Finding a crystal with a given longitudinal speed of sound among crystals with the rock-salt structure

The task is to find, among 17 crystals with the rock-salt structure, a crystal whose longitudinal speed of sound is 3.12 km/s. A deviation of 0.20 km/s is allowed. The calculations use PBEsol in VASP, one crystal after another. Each candidate comes with a known mean atomic mass, shown in the table.

| candidate | mean atomic mass (u) |
|---|---|
| LaSb | 130.34 |
| SiGe | 50.36 |
| CaTe | 83.84 |
| CaO | 28.04 |
| YO | 52.45 |
| KH | 20.05 |
| PbO | 111.60 |
| NbN | 53.46 |
| MgS | 28.18 |
| CaS | 36.07 |
| GdBi | 183.12 |
| KF | 29.05 |
| LiCl | 21.20 |
| RbCl | 60.46 |
| BaS | 84.70 |
| ZnSe | 72.18 |
| SrS | 59.84 |

Earlier results for crystals with the rock-salt structure show that those with a higher mean atomic mass mostly have a lower longitudinal speed of sound. We use this to choose the next candidate.

For CaS, the first candidate, we get 6.63 km/s. The value exceeds the target. Next is LaSb, with a higher mean atomic mass, namely 130.34 u. The calculation gives 3.91 km/s. We are too high. A crystal with a higher mean atomic mass should help. GdBi has 183.12 u and gives 3.17 km/s. This crystal meets the target of 3.12 km/s. We stop after three runs.